How a crystal with a target transverse speed of sound is picked out from crystals of four elements

Among 13 crystals of four elements, the one with a transverse speed of sound of 3.3 km/s is to be found, to within 0.1 km/s. The candidates are calculated one at a time in UPET with PET-OMat-S. From earlier calculations, the mean nearest-neighbour distance is already available for every candidate. These values are shown below.

| candidate | structure | mean nearest-neighbour distance (Å) |
|---|---|---|
| Al6Sb2As3P | Pm | 2.49 |
| SrZnPdGe2 | I-4m2 | 2.73 |
| MgSnAsP | I2_12_12_1 | 2.58 |
| TiAlCoMo | Pmmm | 2.58 |
| Co6Pd2Si7Ge | Pm | 2.31 |
| CsRbLa2Si8 | C2 | 2.69 |
| Cd5Hg2TeS6 | R3m | 2.59 |
| MnRhB2P2 | Pm | 2.09 |
| CoNi2IrSi8 | P4mm | 2.35 |
| ScAl2Ga3N6 | Cm | 1.94 |
| MnFe2Co2Ni7 | Pmmm | 2.47 |
| CoNiPdPt | P4mm | 2.64 |
| CoPd5Si2Ge | Amm2 | 2.40 |

The choice of candidates can be guided by earlier results for crystals of four elements. In those, the transverse speed of sound was mostly lower when the mean nearest-neighbour distance was larger.

A value of 2.6 km/s is obtained for MgSnAsP, the first candidate. The value is too low. The next candidate is therefore CoNi2IrSi8, whose mean nearest-neighbour distance of 2.35 Å is smaller, and 2.8 km/s is found for it. The result lies below the target. For this reason MnRhB2P2 is taken next, as its mean nearest-neighbour distance is smaller (2.09 Å). A value of 3.8 km/s is obtained. If a straight line is drawn through the last two results, the target is expected at a mean nearest-neighbour distance of about 2.22 Å. The closest candidate left is Co6Pd2Si7Ge (2.31 Å), for which 3.3 km/s is obtained. This result lies within the tolerance, and the search among the crystals is stopped here after four runs.